Screening of crystals that contain oxygen for a target bulk modulus

The task was to find which of 13 crystals that contain oxygen has a bulk modulus of 181.56 GPa, within 7.00 GPa. The bulk modulus was calculated for one candidate at a time with PET-OMat-S in UPET. The volume per atom of each candidate was already known from earlier calculations and is listed below.

\begin{tabular}{lr}
\hline
candidate & volume per atom (Å³) \\
\hline
HfNb3O8 (Pmmm) & 12.5 \\
KGdMo2O6 (P4/mmm) & 13.1 \\
CaMgFe4O8 (R3m) & 11.8 \\
Na2Cu2WO6 (C2/m) & 12.9 \\
GaPb2SbO6 (P4/mmm) & 13.0 \\
Li2NiP2O7 (Imma) & 12.8 \\
MgCu3O4 (P3m1) & 11.8 \\
Ba2NbInO6 (P4/mmm) & 15.0 \\
MnRu3O8 (C2/m) & 10.7 \\
Ti3GeO8 (C2) & 24.0 \\
GeO2 (P3\_121) & 14.4 \\
Li2TaPO6 (P4/m) & 9.7 \\
HfTi2TaO8 (Pmmm) & 11.6 \\
\hline
\end{tabular}

The candidates were ordered using a trend found in earlier results for crystals that contain oxygen: those with a larger volume per atom mostly had a lower bulk modulus.

The initial candidate, CaMgFe4O8, yielded a bulk modulus of 141.89 GPa.

Since the value fell short of the target, Li2TaPO6 was chosen for its smaller volume per atom of 9.7 Å³. The result was 180.84 GPa.

The requirement was met, and no further crystals were examined.